## A crystal of the required electron affinity among films that contain gallium

We searched among 14 films that contain gallium for one with an electron affinity of 4.464 eV, within 0.100 eV, calculating the electron affinity of one candidate at a time with PBE in GPAW. All crystal structures had been relaxed beforehand with PBEsol.

Before the search, we gathered the band gap of each candidate from earlier calculations:

<table>
<tr><th>candidate</th><th>crystal structure</th><th>film</th><th>band gap (eV)</th></tr>
<tr><td>Y2ScGaN4(11-20)</td><td>–</td><td>8 Å, Ga at the surface</td><td>1.36</td></tr>
<tr><td>Ga2InN3(10-10)</td><td>–</td><td>8 Å, In at the surface</td><td>0.35</td></tr>
<tr><td>Ba9GaIn2N9(0001)</td><td>–</td><td>8 Å, In at the surface</td><td>0.62</td></tr>
<tr><td>Ga2BiSb(110)</td><td>–</td><td>9 Å, Sb at the surface</td><td>0.36</td></tr>
<tr><td>GaAs(10-10)</td><td>wurtzite</td><td>13.8 Å</td><td>0.93</td></tr>
<tr><td>Ga2InSb3(100)</td><td>Imm2</td><td>4.4 Å</td><td>1.05</td></tr>
<tr><td>GaAlN2(11-20)</td><td>R3m</td><td>9.4 Å</td><td>2.12</td></tr>
<tr><td>Y2Al4Ga3N9(010)</td><td>–</td><td>14 Å, Y at the surface</td><td>1.09</td></tr>
<tr><td>Ga2InP3(010)</td><td>Imm2</td><td>5.9 Å</td><td>0.24</td></tr>
<tr><td>GaCu2BS4(100)</td><td>I-4</td><td>12.7 Å</td><td>1.21</td></tr>
<tr><td>Ga2PN(11-20)</td><td>P3m1</td><td>3.5 Å</td><td>2.33</td></tr>
<tr><td>Al2GaAs2P(11-20)</td><td>P3m1</td><td>5.9 Å</td><td>0.33</td></tr>
<tr><td>Al2GaAsP2(010)</td><td>Imm2</td><td>11.7 Å</td><td>1.02</td></tr>
<tr><td>ScAlGaN3(110)</td><td>I4mm</td><td>6.5 Å</td><td>1.49</td></tr>
</table>

Among films that contain gallium, earlier results showed that the electron affinity was mostly smaller where the band gap was larger. The search followed this trend.

The search started with Ga2PN(11-20). Its electron affinity was 3.142 eV.

The last value fell short of the target, so ScAlGaN3(110), with its smaller band gap of 1.49 eV, was calculated next, giving 2.620 eV.

The rule of thumb failed for ScAlGaN3(110), whose result moved away from the target. Since band gap evidently did not settle the matter alone, we carried on. Since the value was below the target, the search moved to a smaller band gap with Ga2InN3(10-10), at 0.35 eV, which gave 4.417 eV.

The result was within the tolerance of the target, which identified this crystal as the one sought.